This report tracks a search: we vary the biaxial strain in the (001) plane for GaIn3N4 (Pm) until its density reaches 6.665 g/cm³ within 0.010 g/cm³, calculating with PBEsol+D3(BJ) in SIESTA 5.4.2. We restrict the search to -2, -1, 0, +1 and +2 %, since the setup allows runs at these settings only.

Our first run uses -2 % and returns 6.939 g/cm³. The current value is too high, and stretching a crystal usually lowers its density. The next run therefore uses -1 % and returns 6.860 g/cm³. A linear estimate from the last two runs puts the target near +1.5 %. We run the nearest available setting, +1 %, and get 6.710 g/cm³. A straight line through the last two runs reaches the target at about +1.6 %. The nearest available setting is +2 %, and it gives 6.637 g/cm³. No setting meets the tolerance. The neighbouring settings +1 % and +2 % bracket 6.665 g/cm³, and +2 % comes closest with 6.637 g/cm³. Interpolating linearly between them puts the target at about +1.6 %.

All runs so far appear in the following table in the order in which they were made.

| strain (%) | density (g/cm³) |
|---|---|
| -2 | 6.939 |
| -1 | 6.860 |
| 1 | 6.710 |
| 2 | 6.637 |